## Finding a target density within crystals of space group P-6m2 that contain selenium

Which of 12 crystals of space group P-6m2 that contain selenium has a density of 3.4 g/cm³, within 0.2 g/cm³? I calculate the density with r2SCAN+D3(BJ) in VASP 6.6.1, one candidate at a time. The table gives the known mean atomic mass of each candidate.

| candidate | mean atomic mass (u) |
|---|---|
| Al2SeS | 41.25 |
| NbSe2 | 83.62 |
| TiWSe4 | 91.27 |
| TaInSe4 | 101.94 |
| NbWSe4 | 98.77 |
| ReMoSe4 | 99.67 |
| AlSe | 52.98 |
| TaMo3Se8 | 91.71 |
| GaInSe2 | 85.62 |
| WSnSe2S2 | 87.44 |
| HgSnTeSe | 131.47 |
| Sn2Se3S | 84.40 |

In earlier results for crystals of space group P-6m2 that contain selenium, the density mostly rises with the mean atomic mass, so a higher mean atomic mass points to a higher density. I picked candidates on that basis.

1. I start with ReMoSe4, whose density comes out at 8.1 g/cm³.
2. Too high, so next comes Al2SeS with a lower mean atomic mass of 41.25 u, giving 3.0 g/cm³.
3. From a straight line through the last two points, the target should lie at a mean atomic mass of about 45.83 u. Among the remaining crystals, AlSe at 52.98 u is closest. It gives 3.5 g/cm³.

This is the crystal I was looking for.